### Picking a crystal by its mean nearest-neighbour distance among crystals that contain hafnium

So we have 12 crystals that contain hafnium to pick from. Target mean nearest-neighbour distance: 2.27 Å, tolerance 0.02 Å. Calculations are SevenNet-l3i5 in SevenNet, one crystal at a time.

We don't have to calculate the mean atomic mass. It's already known for every candidate:

| candidate | mean atomic mass (u) |
|---|---|
| HfGeO4 (P-42_1m) | 53 |
| HfCrN2 (P-6m2) | 65 |
| HfPtGe2 (Pmn2_1) | 130 |
| HfSi3C4 (P3m1) | 39 |
| BaSrHfPbO6 (F-43m) | 71 |
| HfNbRu2O8 (P2/m) | 50 |
| HfGaCo (P-62m) | 102 |
| Hf3NbO8 (Amm2) | 63 |
| ZrHf3O8 (P2_1) | 63 |
| Zr2Hf2H7O (Pm) | 47 |
| ZrHfO4 (I4_1/a) | 56 |
| HfZnO3 (R-3) | 58 |

We look at earlier results for crystals that contain hafnium. Those with a higher mean atomic mass mostly show a larger mean nearest-neighbour distance. So we choose with that in mind.

1. Start with ZrHfO4. It comes out at 2.06 Å.
2. The value is too low, so we move to a higher mean atomic mass. We take BaSrHfPbO6 (71 u) and get 2.26 Å.

So this is the crystal we were looking for.